I search 10 crystals of space group P3m1 that contain bismuth for an elastic constant C33 of 161 GPa ± 3 GPa, calculating one candidate after another with SevenNet-0 in SevenNet.

The table below lists the volume per atom of every candidate, taken from earlier calculations.

| candidate | volume per atom (Å³) |
|---|---|
| Al4Bi2SbP | 29.0 |
| InNi2CuBi | 17.4 |
| In2Au3SnBi3 | 27.7 |
| Co7Ag2Sn2Bi | 14.6 |
| InNi2AgBi | 18.8 |
| Hg2BiI | 35.7 |
| Li3LaBiP | 21.3 |
| AlIn2Bi3 | 38.1 |
| Ni3Si5Bi | 15.5 |
| InNi2AuBi | 18.9 |

I rely on a trend from earlier results for crystals of space group P3m1 that contain bismuth: those whose volume per atom is larger mostly have an elastic constant C33 that is lower.

My first run is for Hg2BiI. The elastic constant C33 is 45 GPa. Since the value falls short, I move to a smaller volume per atom and choose Co7Ag2Sn2Bi (14.6 Å³). The result is 161 GPa. This crystal meets the target, which ends the search after two runs.